This search asks at which pressure Sr2ZrTiO6 (Amm2) reaches a lattice parameter b of 5.684 Å, within 0.004 Å. VASP 6.6.1 with PBEsol supplies the values. Only the settings 0, 2, 4 and 6 GPa are available for a run, and the search stays within them.

At 0 GPa, the first calculation yields 5.729 Å. At this point the value is too high. The next run uses 2 GPa, because pressure usually shortens the lattice parameters, and it gives 5.705 Å. A linear estimate from the last two runs puts the target near 3.7 GPa. We run the nearest available setting, 4 GPa, and obtain 5.681 Å. This lies within the tolerance, so the search stops after three runs.